**Screening crystals of space group Fm-3m that contain tellurium to match a target volume per atom**

In this example we had 11 crystals of space group Fm-3m that contain tellurium and wanted to find one with a volume per atom of 24.42 Å³, within 0.30 Å³. We calculated the volume per atom with PBE in VASP 6.6.1, one candidate at a time.

For every candidate, the mean atomic mass was known in advance. It is given in the table below.

| candidate | mean atomic mass (u) |
|---|---|
| Te7Se | 121.5 |
| WTe3 | 141.7 |
| BeTe6Br | 106.8 |
| CdTe3 | 123.8 |
| SnTe3 | 125.4 |
| Bi6Te | 197.4 |
| SiTe3 | 102.7 |
| SiTe2S6 | 52.8 |
| TlTe3 | 146.8 |
| SiTe7 | 115.2 |
| BeTe3 | 98.0 |

From earlier results we knew that, for crystals of space group Fm-3m that contain tellurium, the volume per atom mostly rose with the mean atomic mass. So when we needed a larger volume per atom, we looked at candidates with a higher mean atomic mass. As the first candidate we took SiTe2S6. The result was 19.27 Å³. This was too low, so next we chose a crystal with a higher mean atomic mass: SiTe3, whose mean atomic mass is 102.7 u. It gave 25.77 Å³. A straight line through the last two results gave about 92.3 u for the mean atomic mass we needed. The closest candidate still available was BeTe3, at 98.0 u, and it gave 24.61 Å³. With 24.61 Å³, BeTe3 reached the target, so we stopped after three runs.